Screening of films that contain gallium for a chosen surface energy

The aim is to identify, among 12 films that contain gallium, one with a surface energy of 0.384 J/m² (within 0.020 J/m²), calculating candidates one after another with SevenNet-l3i5 in SevenNet. The mean nearest-neighbour distance of each candidate, known from earlier calculations, is listed in the following table.

| candidate | crystal structure | film | mean nearest-neighbour distance (Å) |
|---|---|---|---|
| GaInSbP(11-20) | R3m | 8.4 Å | 2.5295 |
| Ga2O3(001) | C2/m | 5.6 Å | 1.8495 |
| AlGaIn2As4(010) | Cm | 8.3 Å | 2.5184 |
| ScGaO3(11-20) | R-3 | 5.2 Å | 1.9394 |
| AlGaAg2O4(11-20) | P-3m1 | 6.0 Å | 1.9101 |
| AlGa2As2P(11-20) | P3m1 | 4.0 Å | 2.3704 |
| GaInCu2O4(11-20) | P-3m1 | 7.8 Å | 1.8988 |
| Ga2In3AsP4(11-20) | R3m | 6.2 Å | 2.4531 |
| GaIn2As3(11-20) | P3m1 | 8.4 Å | 2.5669 |
| GaInSb2(11-20) | R3m | 6.7 Å | 2.7017 |
| Al2Ga3As4P(11-20) | R3m | 4.0 Å | 2.3935 |
| AlGaAsN(11-20) | P3m1 | 3.6 Å | 1.9711 |

In earlier results for films that contain gallium, a larger mean nearest-neighbour distance usually came with a lower surface energy. Candidates were selected with this in mind.

For GaInCu2O4(11-20), the first candidate, the result is 0.655 J/m². As the value is above the target, Al2Ga3As4P(11-20) is chosen next for its larger mean nearest-neighbour distance of 2.3935 Å, and it gives 0.521 J/m². Too high. A crystal with a larger mean nearest-neighbour distance is chosen, GaIn2As3(11-20) (2.5669 Å), and gives 0.420 J/m². Next, GaInSb2(11-20) is chosen, since its mean nearest-neighbour distance of 2.7017 Å lies nearest to 2.6287 Å, where a straight line through the last two results meets the target. It gives 0.311 J/m². No crystal meeting the criterion was found. Taken together, the computed results and the search rule place the required mean nearest-neighbour distance between 2.5669 Å and 2.7017 Å, and none of the candidates not yet computed lies in this window. The nearest value obtained was 0.420 J/m², for GaIn2As3(11-20).